The goal is a Fermi velocity of 4.00 ×10⁵ m/s, within 0.01 ×10⁵ m/s, for TaNbCN (P3m1), and the setting we vary is the strain along [0001] under uniaxial stress. All runs use r2SCAN in VASP 6.6.1. Because runs can only be done at -2.4, -1.2, 0, +1.2 and +2.4 %, the question has to be settled at one of these settings.

At 0 %, the first calculation yields 3.88 ×10⁵ m/s. This is too low, and a single run does not tell us which way to go, so a second run is made at +2.4 %. It gives 3.73 ×10⁵ m/s.

Fitting a straight line through the two most recent results gives about -1.9 %, and the nearest setting, -2.4 %, yields 4.00 ×10⁵ m/s. This lies within the tolerance of the target, so the search ends here, after three runs.